Searching crystals that contain yttrium for a chosen maximum zone-centre phonon frequency without LO shift

Which of 11 crystals that contain yttrium has a maximum zone-centre phonon frequency without LO shift of 714.83 cm⁻¹, within 20.00 cm⁻¹? We calculate the maximum zone-centre phonon frequency without LO shift for one candidate at a time, with SevenNet-0 in SevenNet 0.13.0. We already have the mean nearest-neighbour distance for all candidates from earlier calculations. They are listed below.

| candidate | mean nearest-neighbour distance (Å) |
|---|---|
| KYZr2O6 (Amm2) | 2.166 |
| PrYO2F2 (R3m) | 2.368 |
| La2LuY3O9 (P3m1) | 2.321 |
| LuYTi2O6 (P4/mmm) | 2.100 |
| YPbPS (P4/mmm) | 2.903 |
| Na2YTe2F (Cmmm) | 2.758 |
| YGaN2 (P4/mmm) | 2.305 |
| YSc2In2N5 (Immm) | 2.297 |
| Y2Al3BN6 (Cm) | 1.844 |
| Y2TiAlO6 (Fm-3m) | 2.024 |
| YGa4N5 (R-3m) | 2.188 |

Earlier results hold a useful hint for crystals that contain yttrium. Those with a larger mean nearest-neighbour distance tend to have a lower maximum zone-centre phonon frequency without LO shift. So the mean nearest-neighbour distance guides the search. We begin with Y2TiAlO6 and obtain 809.70 cm⁻¹. This lies above the target. So we move to a larger mean nearest-neighbour distance. YGa4N5 has 2.188 Å and gives 606.63 cm⁻¹. The straight line through the last two results reaches the target at a mean nearest-neighbour distance of about 2.101 Å, and LuYTi2O6 (2.100 Å) is closest among those left. It gives 701.60 cm⁻¹. With this crystal the search is complete.